To identify which of 13 crystals that contain gallium has a band gap of 1.19 eV, within 0.10 eV, candidates are calculated singly with r2SCAN in VASP. The calculations used structures previously relaxed with PBEsol.

Each candidate is listed below with its mean atomic mass, which is already known.

```
candidate     structure  mean atomic mass (u)
GaIn4Sb2P3          R3m                    87
NbGaPb2O6          Amm2                    67
AlGa2InP3N           Pm                    49
GaSb2As3          I-4m2                    90
Al3Ga2Sb2As3         Cm                    69
Ga3SbAs2           Imm2                    80
Al3GaS6              Cm                    34
GaAuTeSe           P3m1                   118
ScGaIn2N4           R3m                    50
ZrHf5Ga2N2           Cm                   115
La2AlGaO6        P4/mmm                    47
Ga3Ge              C2/m                    70
YAlGaN3            C2/m                    38
```

In earlier results for crystals that contain gallium, the band gap is mostly smaller when the mean atomic mass is higher. This relation is used to select the next candidate.

1. First, ZrHf5Ga2N2 is calculated. Its band gap is 0.00 eV.
2. This is below the target, so the next candidate has a lower mean atomic mass: GaSb2As3, with a mean atomic mass of 90 u. It gives 0.00 eV.
3. Too low. Moving to a lower mean atomic mass, the next candidate is NbGaPb2O6 (67 u), with a result of 2.39 eV.
4. Drawing a straight line through the two latest results gives a mean atomic mass of roughly 79 u. Among the candidates left, Ga3SbAs2 (80 u) is closest and gives 0.53 eV.
5. Linear estimation from the last two results places the target near a mean atomic mass of 75 u. The closest remaining candidate is Ga3Ge, at 70 u, which gives 0.00 eV.
6. Against the rule of thumb, Ga3Ge moved the result away from the target. The mean atomic mass is therefore not the only factor, and the search goes on. Since the value falls short of the target, a crystal with a lower mean atomic mass is chosen next. This is Al3Ga2Sb2As3, at 69 u, which gives 1.18 eV.

This lies inside the tolerance, which identifies this crystal as the one sought.